**Finding the biaxial strain in the (001) plane that gives Zn2SiGeN4 (Pc) the wanted minimum direct gap**

We seek the biaxial strain in the (001) plane at which Zn2SiGeN4 (Pc) attains a minimum direct gap of 3.94 eV to within 0.02 eV, determining it through HSE06@PBE calculations in GPAW 26.7.0. Structural relaxation preceded the calculations and was performed with PBEsol. In practice this question can only be addressed at -2, -1, 0, +1 and +2 %, since these are the only settings at which runs are possible.

The search begins at 0 %, where the result is 4.25 eV. This value is too high, and since a single run cannot show which direction to take, a second run is made at -2 %, giving 4.43 eV. The last step went the wrong way, so the next run is made on the other side, at +2 %, giving 3.95 eV. Since this meets the target of 3.94 eV within the tolerance, the search ended here, having required three runs in all.